Adjusting biaxial strain in the (001) plane to reach a target volume per atom in Co3NiSi8 (C2/m)

At which biaxial strain in the (001) plane does Co3NiSi8 (C2/m) have a volume per atom of 12.929 Å³, to within 0.010 Å³? Calculations with PBE in CP2K 2026.2 are used to answer this. The available settings are -1, -0.5, 0, +0.5 and +1 %, and runs at settings in between are not possible.

Starting at 0 %, the calculation gives 12.862 Å³. At present the value is too low. Physics tells us that stretching a crystal usually gives it more volume, so +0.5 % comes next. Its result is 12.926 Å³. That is close enough to 12.929 Å³, and the search stops after two runs.